Which of 10 crystals that contain nickel has a Drude plasma energy of 6.070 eV within 0.090 eV is determined by PBEsol calculations in VASP, one candidate at a time. Each candidate's Fermi velocity, as obtained in earlier calculations, is given in the table.

| candidate | mean Fermi velocity (×10⁵ m/s) |
|---|---|
| Al2NiPt (P4/mmm) | 7.58 |
| NiCu2Ru (P4/mmm) | 2.09 |
| CoNi2Cu (R3m) | 2.98 |
| CoNiMo (P3m1) | 3.06 |
| TaNi2 (I4/mmm) | 4.17 |
| Ni3Cu (P-6m2) | 2.10 |
| NiAgRu2 (P4/mmm) | 3.19 |
| NiCu3 (P4/mmm) | 5.04 |
| CoNiW2 (Pmmm) | 3.95 |
| VNi3 (I4/mmm) | 2.74 |

Earlier results for crystals that contain nickel show that those with a higher Fermi velocity mostly have a higher Drude plasma energy, which guides the choice.

We start with VNi3, which gives 3.873 eV.

The result is too low. Next is Al2NiPt, whose Fermi velocity is higher (7.58 ×10⁵ m/s), giving 6.980 eV.

To lower the result, NiCu3 is chosen for its lower Fermi velocity of 5.04 ×10⁵ m/s. It gives 6.458 eV.

A straight line through the last two points meets the target at a Fermi velocity of about 3.15 ×10⁵ m/s, so NiAgRu2 (3.19 ×10⁵ m/s) is next. It gives 6.460 eV.

The result for NiAgRu2 moved away from the target, against the rule of thumb, so the Fermi velocity does not decide alone. The search continues. Since the value exceeds the target, CoNi2Cu follows, with a lower Fermi velocity (2.98 ×10⁵ m/s) and a result of 6.038 eV.

This is within tolerance of the target, 6.070 eV, so this crystal is the one sought. The search took five runs.